### Adjustment of share of Ge replaced by C to a target lattice parameter c in Si2GeSn (P31m)

The question is at which share of Ge replaced by C the lattice parameter c of Si2GeSn (P31m) reaches 6.09 Å, within 0.03 Å. It is answered by calculations with PBEsol in VASP 6.6.1. At settings other than 0, 33.3, 66.7 and 100 %, no runs could be done.

At 33.3 %, the first calculation yields 6.48 Å.

This value is too high. Since a single run does not indicate in which direction to proceed, a second run is made at 100 %. It gives 6.09 Å. With this value the tolerance is met, and the search is complete.